The question is at which biaxial strain in the (0001) plane the band gap of LaAl2BiO6 (R32) reaches 3.22 eV, within 0.01 eV. It is answered by r2SCAN calculations in VASP. Runs may be carried out at -1, 0, +1 and +2 %, and at no other settings.

First, +2 % is tried. This gives 3.08 eV. Too low a value was returned by the first run, made at an extreme setting. This left settings on a single side, of which 0 % was taken next. It gave 3.22 eV. The target of 3.22 eV is reached within the tolerance. No further settings were tried.